Screening crystals of space group Pm for a chosen mean nearest-neighbour distance

The target is a mean nearest-neighbour distance of 2.140 Å, within 0.040 Å, among 10 crystals of space group Pm. Each candidate is calculated separately with PBEsol in VASP 6.6.1. The candidates and their known mean atomic mass are as follows:

| candidate | mean atomic mass (u) |
|---|---|
| AlGaIn4Sb6 | 107.21 |
| VCrB7C | 19.06 |
| AlGa2As2N | 55.05 |
| Sc2AlGa4InAs8 | 69.37 |
| Ga3In2B3N8 | 36.46 |
| HgSnPb2Te3Se | 149.43 |
| Al5Ga2InSb2As6 | 67.64 |
| Cs2Y2S3O | 69.48 |
| Ga2Au2Bi3Sb | 160.26 |
| In2Ni4CuAg | 79.48 |

The choice is guided by earlier results for crystals of space group Pm: where the mean atomic mass is higher, the mean nearest-neighbour distance is mostly larger as well.

1. First comes AlGaIn4Sb6, which gives 2.730 Å.
2. The value is too high, so AlGa2As2N is tried next for its lower mean atomic mass of 55.05 u. It gives 2.160 Å.

That meets the target of 2.140 Å, and the search stops after two runs.